Calculations with PBEsol in VASP were used to determine the strain along [001] under uniaxial stress at which the band gap of Al3Ga2In2P7 (I-4m2) reaches 1.394 eV, within 0.010 eV. No settings other than -3, -2, -1 and 0 % were considered in the calculations.

The search is started at -2 %, where 1.359 eV is obtained. This is too low, and the direction cannot be told from one run, so a second run is made at -1 %, giving 1.434 eV. Between the neighbouring settings -2 % and -1 % the result passes through the target 1.394 eV, but neither setting gives a value within the tolerance. A straight line through the two results meets the target at about -1.5 %. The closer setting is -2 %, with 1.359 eV.